## Screening crystals of space group Pm that contain iodine by Young's modulus

Here we search 8 crystals of space group Pm that contain iodine for a Young's modulus of 33 GPa, to within 1 GPa. Each candidate is calculated in turn with PET-OMat-S+D3(BJ), using UPET 0.3.1. Each candidate's formation energy is available from earlier work, summarised here:

| candidate | formation energy (eV/atom) |
|---|---|
| Sb4SeS3I4 | -0.53 |
| Sb4S4I3Br | -0.57 |
| Zr2I3Br3 | -1.48 |
| Mg4Pb2I11Br | -1.24 |
| CsSrI2Cl | -2.14 |
| Mg2PbI3Br3 | -1.37 |
| Mg2PbIBr5 | -1.48 |
| Be4IBr6Cl | -1.23 |

Among crystals of space group Pm that contain iodine, a higher formation energy has mostly gone with a higher Young's modulus in earlier results. That is used here to pick candidates.

1. Candidate one is Sb4S4I3Br, and it gives 31 GPa.
2. The result is below the target. Moving to a higher formation energy, we try Sb4SeS3I4 (-0.53 eV/atom), which gives 33 GPa.

This crystal fits the target, and the search ends here.